Crystals that contain silicon and their cohesive energies: finding the one we needed

The search ran over 14 crystals that contain silicon, looking for a cohesive energy of 6.63 eV/atom within 0.09 eV/atom. Candidates were calculated one after another with PBEsol in VASP 6.6.1. The geometries came from an earlier relaxation with r2SCAN. The mean atomic mass of every candidate was already known and was listed as follows.

| candidate | mean atomic mass (u) |
|---|---|
| Ba2SiGeN4 (I-4) | 53.9 |
| BeAl2SiN4 (I-42m) | 18.4 |
| Sr2SiO4 (I4/mmm) | 38.2 |
| SiCN2 (Pmn2_1) | 17.0 |
| Cd2SiO4 (I4/mmm) | 45.3 |
| Ca2SiGeN4 (I-4) | 29.6 |
| Si4SnC5 (P3m1) | 29.1 |
| SiO2 (rutile) | 20.0 |
| BeAl2SiP4 (I-42m) | 26.9 |
| Mg2SiGeN4 (I-4) | 25.7 |
| Si4GeC5 (P3m1) | 24.5 |
| BeAl2SiAs4 (I-42m) | 48.8 |
| AgSiBO4 (I-4) | 30.1 |
| SiC3N4 (Pm) | 15.0 |

Earlier work on crystals that contain silicon had shown that a higher mean atomic mass mostly meant a lower cohesive energy, so we chose accordingly.

First up was Ba2SiGeN4. Its cohesive energy was 5.26 eV/atom. Since the result was below the target, we moved to a lower mean atomic mass and took AgSiBO4 (30.1 u), which gave 6.09 eV/atom. That was too low, so the next crystal had a lower mean atomic mass. It was Si4GeC5, with 24.5 u, and it gave 6.65 eV/atom. That matched 6.63 eV/atom, which made this the crystal we had been after.